**Matching a given surface energy among films with (11-20) faces**

Which of 12 films with (11-20) faces has a surface energy of 0.57 J/m², within 0.04 J/m²? To answer this, the surface energy is computed for each candidate in turn, with PET-MAD-S 1.6 in UPET.

For each candidate, the mean nearest-neighbour distance has been determined in earlier calculations:

| candidate | crystal structure | film | mean nearest-neighbour distance (Å) |
|---|---|---|---|
| AlInCu2O4(11-20) | P-3m1 | 6.2 Å | 1.8485 |
| Cd3Hg2Se2S3(11-20) | R3m | 6.4 Å | 2.5207 |
| Zn3SeS2(11-20) | P3m1 | 3.9 Å | 2.2707 |
| MgZn2CdS4(11-20) | P3m1 | 7.8 Å | 2.3230 |
| Ag2F(11-20) | CdI2 type | 7.6 Å | 2.4226 |
| InBAsN(11-20) | R3m | 5.2 Å | 1.7638 |
| AlGaSbAs(11-20) | R3m | 10.6 Å | 2.4929 |
| Cd4Te3Se(11-20) | R3m | 9.2 Å | 2.7252 |
| RhF3(11-20) | R-3c | 7.3 Å | 1.9405 |
| AlAgO2(11-20) | R-3m | 4.4 Å | 1.8660 |
| GaInTe2(11-20) | R-3m | 4.3 Å | 2.8582 |
| GePb2C(11-20) | R3m | 4.0 Å | 2.3157 |

For films with (11-20) faces, a larger mean nearest-neighbour distance has in earlier results usually been accompanied by a lower surface energy. The next candidate was selected accordingly. The search begins with Ag2F(11-20), which gives 0.76 J/m². The value exceeds the target. The next candidate therefore has a larger mean nearest-neighbour distance: AlGaSbAs(11-20), at 2.4929 Å, which gives 0.65 J/m². By a straight line through the last two points, the target corresponds to a mean nearest-neighbour distance of about 2.5440 Å. Cd3Hg2Se2S3(11-20), with 2.5207 Å, is the closest of the remaining crystals and gives 0.37 J/m². Within the set of candidates, the search produced no match. According to the results and the rule governing the search, a mean nearest-neighbour distance between 2.4929 Å and 2.5207 Å would be required. No untried candidate has a value in this interval. The result closest to it was 0.65 J/m², for AlGaSbAs(11-20).